Sr2TiNbO6 (P4/mmm): biaxial strain in the (100) plane required for a given volume per atom

Calculations with PET-MAD-S 1.6 in UPET were used to find at which biaxial strain in the (100) plane the volume per atom of Sr2TiNbO6 (P4/mmm) came to 12.85 Å³, within 0.02 Å³. Calculations could be carried out only at 0, +0.8, +1.6 and +2.4 %.

The first run, at 0 %, gave 12.57 Å³. The result up to this point was too low. Because stretching a crystal usually gives it more volume, the setting was changed to +0.8 %. This gave 12.71 Å³. The straight line through the two most recent results crossed the target near +1.60 %. At +1.6 %, the nearest available setting, the result was 12.84 Å³. With this value inside the tolerance, the search was complete after three runs.